At which strain along [0001] under uniaxial stress does HfSe2 (CdI2 type) reach a volume per atom of 25.2 Å³, within 0.1 Å³? We settle this with HSE06+D3 calculations done in VASP. The available settings are -1.5, 0, +1.5 and +3 %, and any answer must come from this list.

At 0 %, the starting point, the result is 25.5 Å³.

Our current value was too high. Physics helps here: stretching a crystal usually gives it more volume. That fixes the side of the next setting, -1.5 %, and the run there gave 25.2 Å³.

This result is inside the tolerance, so the search is complete.